This entry looks for the biaxial strain in the (001) plane at which Hf2NiCu (Amm2) has a strain normal to the plane of −1.4 %, within 0.1 %. The runs use SevenNet-0 in SevenNet. Runs are available only at -1, -0.5, +0.5 and +1 %.

At −1 %, the first result is 1.3 %. The value so far is too high. It is known that a crystal that is stretched in a plane usually gets thinner across it. The next setting is therefore +0.5 %. It gives −0.7 %.

The next setting comes from a straight line through the last two runs, which gives about +1.02 %. The nearest available choice is +1 %. The run there gives −1.4 %. The search ends here, after three runs. The result is within the tolerance.

The table below lists every run in chronological order.

```
strain (%)  normal strain (%)
−1                        1.3
0.5                      −0.7
1                        −1.4
```